# The minimum direct gap across crystals of space group Cc and the search for a target value

We ask which of 13 crystals of space group Cc has a minimum direct gap of 0.88 eV, within 0.10 eV, and calculate the minimum direct gap one candidate at a time with PBE in VASP. Each candidate already has a calculated mean nearest-neighbour distance, shown in the table.

```
candidate  mean nearest-neighbour distance (Å)
AlGaO3                                   1.804
Al2Se3                                   2.386
Ga3P2N                                   2.123
SnCO4                                    1.604
Ag2GeS3                                  2.333
SiC2N4                                   1.451
GeO2                                     1.760
GaIn2N3                                  2.037
Si2Ge3Sn                                 2.457
SnO2                                     1.963
HfGeN2O                                  1.841
SiO2                                     1.621
GaCuSeS                                  2.345
```

The choice follows a trend in earlier results for crystals of space group Cc: a larger mean nearest-neighbour distance usually comes with a smaller minimum direct gap. We begin with GaCuSeS, which gives 0.35 eV. Too low. The next candidate, Ag2GeS3, has a smaller mean nearest-neighbour distance (2.333 Å) and yields 0.34 eV. Contrary to the rule of thumb, Ag2GeS3 takes the value further from the target. The mean nearest-neighbour distance alone does not decide the outcome, and we continue. Since the value lies below the target, we choose a smaller mean nearest-neighbour distance and calculate Ga3P2N (2.123 Å), which gives 0.90 eV. With this result the search finds its crystal and stops after three runs.